# Tuning the volume per atom of Mg2TiGeO6 (R3) by strain along [0001] under uniaxial stress

We search for the strain along [0001] under uniaxial stress that brings the volume per atom of Mg2TiGeO6 (R3) to 10.018 Å³ ± 0.010 Å³, using PBEsol in VASP. Runs are restricted to -1.6, -0.8, 0, +0.8 and +1.6 %, with no intermediate settings possible.

The search begins at 0 %, with a result of 9.999 Å³.

The current value is too low. It is known that stretching a crystal usually gives it more volume. Accordingly, +0.8 % comes next and yields 10.049 Å³.

The search ends without a match. The results at 0 % and +0.8 %, which are neighbours among the available settings, bracket 10.018 Å³, yet both fall outside the tolerance. 0 % comes closest, at 9.999 Å³. Linear interpolation puts the target near +0.30 %.